Among 15 crystals of space group P-4m2, which one reaches a density of 5.38 g/cm³ within 0.20 g/cm³? The density is calculated for a single candidate at a time, using PBE+D3(BJ) in the unnamed code. For every candidate we already know the mean atomic mass, given in the following table.

```
candidate  mean atomic mass (u)
TiSiS4                       34
YGaN2                        47
Bi2SCl2O                     89
Bi2SI2O                     120
SiPbS4                       61
LiGaS2                       35
HfSn3S8                      66
LiAlS2                       25
SiGeS4                       38
GaInN2                       53
ZrTiSe4                      76
ZnHgI4                      129
Bi2SBr2O                    104
CdCl2                        61
ScGaN2                       36
```

Among crystals of space group P-4m2, a higher mean atomic mass has mostly gone together with a higher density in earlier results. This helps us decide which candidate to try. Our first choice is ScGaN2. Its density is 4.59 g/cm³. To bring the result up, we choose YGaN2, whose mean atomic mass is higher at 47 u. The calculation gives 5.30 g/cm³. This crystal meets the target of 5.38 g/cm³ within the tolerance, which ends the search after two runs.